## Identifying a crystal among crystals of space group R3m with a required effective hole mass

Which of 9 crystals of space group R3m has an effective hole mass of 0.58 mₑ, within 0.03 mₑ? The effective hole mass is calculated for one candidate at a time with PBEsol in VASP. Previous calculations give the following band gaps for the candidates.

| candidate | band gap (eV) |
|---|---|
| Mg5Te4S | 1.792 |
| CsGeBr3 | 0.443 |
| Y2Al2In3N7 | 1.392 |
| Pb4Te2SeS | 0.687 |
| Al3B2As5 | 0.423 |
| Sc2Zn2CdO6 | 1.391 |
| Li2Sc2TeSe3 | 0.671 |
| Mg3BeSeS3 | 2.531 |
| LiAgCl2 | 2.222 |

In earlier results for crystals of space group R3m, the band gap and the effective hole mass mostly rise together, so that a larger band gap tends to accompany a larger effective hole mass. This informs the choice of candidate.

1. Y2Al2In3N7 is calculated first. Its effective hole mass is 0.90 mₑ.
2. The last value being too high, Pb4Te2SeS follows, with a smaller band gap of 0.687 eV. It returns 0.58 mₑ.

This is the crystal that was sought, and the search ends here.